Searching films that contain arsenic for a wanted surface energy

Using MACE-MPA-0 in MACE, the surface energy was calculated for one candidate at a time, to find which of 12 films that contain arsenic reaches 0.486 J/m², within 0.010 J/m².

Earlier calculations give the following values of mean nearest-neighbour distance for the candidates.

<table>
<tr><th>candidate</th><th>crystal structure</th><th>film</th><th>mean nearest-neighbour distance (Å)</th></tr>
<tr><td>Al4GaSb2As3(11-20)</td><td>R3m</td><td>8.3 Å</td><td>2.520</td></tr>
<tr><td>RuAsN(100)</td><td>Pmn2_1</td><td>8.5 Å</td><td>1.947</td></tr>
<tr><td>Ga5AsP4(11-20)</td><td>R3m</td><td>5.9 Å</td><td>2.352</td></tr>
<tr><td>ScAsO4(110)</td><td>I4_1/amd</td><td>4.8 Å</td><td>1.789</td></tr>
<tr><td>NaSn2As2(11-20)</td><td>R-3m</td><td>8.1 Å</td><td>2.734</td></tr>
<tr><td>AlGaIn3As5(11-20)</td><td>R3m</td><td>8.4 Å</td><td>2.543</td></tr>
<tr><td>Ga2In3SbAs4(100)</td><td>Imm2</td><td>6.4 Å</td><td>2.571</td></tr>
<tr><td>In5Sb3AsP(11-20)</td><td>R3m</td><td>4.5 Å</td><td>2.676</td></tr>
<tr><td>Al2AsP(11-20)</td><td>R-3m</td><td>16.4 Å</td><td>2.484</td></tr>
<tr><td>AlInAsP(11-20)</td><td>P3m1</td><td>6.1 Å</td><td>2.435</td></tr>
<tr><td>In3SbAsP(010)</td><td>Cm</td><td>4.4 Å</td><td>2.591</td></tr>
<tr><td>CoAuAs2S2(100)</td><td>P2_1</td><td>11.8 Å</td><td>2.335</td></tr>
</table>

Earlier results for films that contain arsenic show that those with a larger mean nearest-neighbour distance mostly have a lower surface energy. This guides the choice of the next candidate.

The first candidate is Ga5AsP4(11-20), whose surface energy comes out at 0.700 J/m². That is too high, so a crystal with a larger mean nearest-neighbour distance comes next: NaSn2As2(11-20), with a mean nearest-neighbour distance of 2.734 Å. It gives 0.444 J/m². A straight-line estimate through the last two results lands at a mean nearest-neighbour distance of about 2.671 Å. Since In5Sb3AsP(11-20), at 2.676 Å, is closest among the rest, it was run next and gave 0.333 J/m². Contrary to the rule of thumb, In5Sb3AsP(11-20) took the value further from the target. The mean nearest-neighbour distance is evidently not the only factor, so the search carries on. Since the value is too low, the next candidate should have a smaller mean nearest-neighbour distance. That is AlInAsP(11-20), at 2.435 Å, and it yields 0.486 J/m². The search is finished: this is the crystal that was sought, found after four runs.